Using VASP with PBE+D3, the ionisation energy is calculated for one of 11 films that contain arsenic after another, until one comes within 0.040 eV of 4.830 eV. Before these calculations, all structures had been relaxed with PBE.

The band gap of each candidate comes from earlier calculations and is collected in the following table.

| candidate | crystal structure | film | band gap (eV) |
|---|---|---|---|
| Al2InAs2P(100) | Imm2 | 8.2 Å | 1.2 |
| AlGaIn3As3N2(010) | Cm | 7.8 Å | 0.7 |
| Al3As2P(11-20) | P3m1 | 8.0 Å | 1.2 |
| Al5Ga5In5Sb6As9(010) | – | 10 Å, Sb at the surface | 0.3 |
| Al2AsP(11-20) | R3m | 11.9 Å | 1.1 |
| AlGa2As3(11-20) | P3m1 | 10.2 Å | 0.8 |
| Ga2SbAs(11-20) | R3m | 8.5 Å | 0.8 |
| Al2BiAs(11-20) | P3m1 | 10.7 Å | 0.8 |
| Al5Ga5In5As9P6(010) | – | 10 Å, P at the surface | 0.8 |
| GaInSbAs(11-20) | P3m1 | 8.7 Å | 0.9 |
| AlGaInAs3(100) | Imm2 | 8.3 Å | 1.0 |

Among films that contain arsenic, a larger band gap has mostly gone with a higher ionisation energy in earlier results. That is a useful guide for picking the next candidate. First up is AlGaInAs3(100), with a result of 4.985 eV. That is above the target. Next comes GaInSbAs(11-20), with a smaller band gap of 0.9 eV, and it gives 4.851 eV. This is the crystal that was being looked for, so the search ends here.